### Finding the pressure that gives Ta2NbSi6 (C222) the wanted lattice parameter c

We searched for the pressure that brings the lattice parameter c of Ta2NbSi6 (C222) to 6.5833 Å within 0.0030 Å, calculating each setting with SevenNet-l3i5 in SevenNet. The available runs are restricted to 0, 2.5, 5 and 7.5 GPa, and intermediate settings were not computed.

The first run, at 0 GPa, gives 6.6034 Å. So far the result is too high. Because pressure usually shortens the lattice parameters, the search continued with 2.5 GPa and obtained 6.5832 Å. The target, 6.5833 Å, is thus reached within the tolerance after two runs, and the search ends.